## Searching crystals of space group P4/mmm that contain copper for a target Fermi velocity

Among 9 crystals of space group P4/mmm that contain copper, we look for one whose Fermi velocity equals 5.303 ×10⁵ m/s to within 0.200 ×10⁵ m/s. The Fermi velocity is calculated with revPBE in FLEUR, one candidate after another. All crystal structures had first been relaxed with PBE, and the calculations were then carried out on those structures.

We already know the mean atomic mass of all the candidates, and it is given in the following table.

```
candidate,mean atomic mass (u)
AlCu,45.3
Zn2NiCu,63.2
CaCuSe2,65.4
TaCo2Cu,90.6
CaCuS2,41.9
TiCu,55.7
CuMo,79.7
ZnNiCu2,62.8
CaCuO2,33.9
```

For crystals of space group P4/mmm that contain copper, earlier results suggest that the mean atomic mass and the Fermi velocity tend to move in opposite directions: a higher mean atomic mass mostly comes with a lower Fermi velocity. This helps us choose among the candidates.

1. For the first candidate, AlCu, the Fermi velocity comes to 9.149 ×10⁵ m/s.
2. As the last result is too high, we pick CuMo, whose mean atomic mass of 79.7 u is higher, and find 5.549 ×10⁵ m/s.
3. Since the result is too high, TaCo2Cu comes next. Its mean atomic mass of 90.6 u is higher. The calculation gives 1.884 ×10⁵ m/s.

So the search comes to an end without finding the crystal. If the guiding rule holds, its mean atomic mass ought to lie between 79.7 u and 90.6 u, and the results gathered so far agree with that, but no candidate we have not yet tried has a mean atomic mass in this range. The closest value we obtained was 5.549 ×10⁵ m/s, for CuMo.